The aim is to find, among 9 crystals that contain zirconium, a crystal whose density is 5.131 g/cm³ to within 0.200 g/cm³. Each candidate is calculated in turn with RPBE using SIESTA 5.4.2.

The mean atomic mass is already known for every candidate and is listed below.

```
candidate	structure	mean atomic mass (u)
ZrNiF6	Fm-3m	32.99
Zr3Ta2Si3	P6_3/mcm	89.98
ZrO2	P4_2/mnm	41.07
ZrTiO4	Pmc2_1	33.85
ZrSi2O6	C2	27.04
ZrHfO4	Pban	55.62
ZrHfPb2O6	P4mm	78.01
ZrH2	I4/mmm	31.08
Zr4Co4BiSb3	P-43m	97.91
```

The choice of candidates is guided by earlier results for crystals that contain zirconium, in which a higher mean atomic mass has mostly gone together with a higher density.

The first candidate is ZrHfPb2O6, and its density comes out at 8.565 g/cm³.

The result is too high, so a crystal whose mean atomic mass is lower comes next. That is ZrO2 (41.07 u), which gives 5.125 g/cm³.

This is the one we were after, which ends the search after two runs.